# On the share of Sr replaced by Ca required for a given mean nearest-neighbour distance of BaSr3Sb2O (I4mm)

The aim is to find the share of Sr replaced by Ca at which the mean nearest-neighbour distance of BaSr3Sb2O (I4mm) equals 2.82 Å, within a tolerance of 0.01 Å. The calculations use HSE06 in the unnamed code. The set of settings at which calculations were possible is limited to 0, 33.3, 66.7 and 100 %.

A first run is made at 100 %, giving 2.78 Å.

A value that is too low at an extreme setting leaves only one direction open. Accordingly, 33.3 % was examined next, and it gave 2.82 Å.

This lies within the tolerance around the target of 2.82 Å, and the search ends after two runs.